## Screening crystals that contain magnesium by their band gap

Suppose we want a crystal with a band gap of 0.920 eV, give or take 0.090 eV, among 12 crystals that contain magnesium. We calculate the band gap of the candidates one by one with PBE, using CP2K 2026.2. Before these calculations, the structures had been relaxed with another method, r2SCAN.

We do not need to calculate the mean atomic mass, because it is already known for all candidates, and the table lists it.

| candidate | mean atomic mass (u) |
|---|---|
| MgCdS2 (R-3m) | 50.2 |
| MgZnSi2O6 (Cm) | 24.2 |
| Y2Mg3Bi4 (P-43m) | 120.7 |
| MgSiO3 (P2_1/c) | 20.1 |
| MgZnO2 (R-3m) | 30.4 |
| Y2Mg3As4 (P-43m) | 61.2 |
| MgTi2ZnO6 (R3) | 28.1 |
| Mg7Zn (P-6m2) | 29.4 |
| Y2Mg3Sb4 (P-43m) | 82.0 |
| BaMgTe2O7 (Ama2) | 48.1 |
| Y2Mg3P4 (P-43m) | 41.6 |
| MgZn2Te3 (Imm2) | 89.6 |

For crystals that contain magnesium, earlier results show that the mean atomic mass and the band gap mostly move in opposite directions, so that a higher mean atomic mass goes with a smaller band gap. We used this trend to pick the next candidate. The calculation for BaMgTe2O7, the first candidate, gives 2.098 eV. That lies above the target, so we move to Y2Mg3Sb4, which has a higher mean atomic mass of 82.0 u. The calculation gives 1.044 eV. If the result changes linearly with the mean atomic mass through the last two points, the target lies at about 86.0 u. We therefore take MgZn2Te3, whose mean atomic mass of 89.6 u is the closest left, and get 1.504 eV. With MgZn2Te3, the value went the wrong way, contrary to what the rule of thumb suggests. Evidently the mean atomic mass alone does not decide the outcome. We carry on. We need to bring the value down, so the next crystal should have a higher mean atomic mass. We pick Y2Mg3Bi4 (120.7 u) and get 0.897 eV. This crystal fulfils the target of 0.920 eV. It is the one we were looking for, found after four runs.